One at a time, 10 crystals of space group C2 are calculated with r2SCAN in VASP 6.6.1 until one has a band gap of 0.48 eV, within 0.10 eV. The mean nearest-neighbour distance of every candidate is already known from earlier calculations. The values are these.

```
candidate,mean nearest-neighbour distance (Å)
ZrTi2VSi6Ge2,2.54
In2CdSe2S2,2.53
AlGa3Cd2Se8,2.45
CdGe2SnO7,1.82
ZnCu2GeSe2S2,2.31
CsRbPdBr3Cl3,2.68
GaIn3Te2Se2,2.71
AlAgTeS,2.45
Sc6TaNbO14,2.02
YSc2AlSi4O14,1.70
```

In earlier results for crystals of space group C2, the band gap was mostly smaller where the mean nearest-neighbour distance was larger. This rule, limited to crystals of space group C2, informs the selection.

For CdGe2SnO7, the first candidate, the band gap is 2.56 eV. Too high. The next candidate should have a larger mean nearest-neighbour distance, so ZnCu2GeSe2S2 (2.31 Å) is tried. It gives 0.44 eV. This crystal is the one sought. The search is complete after two runs.